This section seeks the biaxial strain in the (110) plane that brings the in-plane stress of RbKIBr (P4/mmm) to -0.656 GPa, within 0.060 GPa. The calculations are done with PET-OMat-S+D3(BJ) in UPET 0.3.1. Within this work, runs are possible at -1.6, -0.8, +0.8 and +1.6 % and at no other settings.

At -0.8 %, the first run yields -0.298 GPa. It is known that more stretching needs more tensile stress. With the present value too high, the next run therefore uses -1.6 %, which yields -0.636 GPa. The tolerance is satisfied at this point, which concludes the search.